### Dependence of the density of LuTi2BiO6 (P4/mmm) on pressure

At which pressure does the density of LuTi2BiO6 (P4/mmm) reach 8.383 g/cm³, within 0.010 g/cm³? LDA calculations in the unnamed plane-wave code are used to find out. Runs are available only at 0, 2, 4 and 6 GPa.

At 2 GPa, the starting point, the result is 8.471 g/cm³. The result so far is too high. Since pressure raises the density, the next run uses 0 GPa, which gives 8.389 g/cm³. The value falls inside the tolerance, and the search ends here.